**Searching crystals of space group I-4m2 for a target band gap**

This search covers 8 crystals of space group I-4m2. The goal is a band gap of 3.30 eV, within 0.07 eV. Each candidate is calculated in turn with optB86b-vdW in VASP 6.6.1. Previously calculated values of the volume per atom are shown below. Each row is one candidate.

```
candidate    volume per atom (Å³)
MgScSe2I                    29.38
AlB2N3                       7.36
GaPb                        25.79
Cd5Se3S2                    27.57
Hg5Se3S2                    28.45
Zn5Se3S2                    21.70
GaIn2Sb2P                   30.11
GeSb2Te2Se2                 29.54
```

The choice of candidate relies on earlier results for crystals of space group I-4m2. In those results, the band gap is mostly smaller where the volume per atom is larger.

For Zn5Se3S2, the first candidate, the band gap is 1.41 eV.

The last result is too low. A smaller volume per atom should help, so AlB2N3 (7.36 Å³) is calculated. It gives 3.25 eV.

This matches the target of 3.30 eV within the tolerance. The search ends with this crystal.